### Locating the share of Eu replaced by Ba at which EuO (rock salt) reaches a target lattice parameter a

Using MACE with MACE-MPA-0, we locate the share of Eu replaced by Ba at which EuO (rock salt) reaches a lattice parameter a of 5.23 Å to within 0.03 Å. The available settings are limited to 0, 25, 50, 75 and 100 %.

A first run at 0 % gives a value of 5.08 Å. The result at the extreme setting lies below the target, which leaves settings on a single side. Of these, 25 % is the next to run, and it returns 5.25 Å. The result meets the target of 5.23 Å within the tolerance, so the search stops after two runs.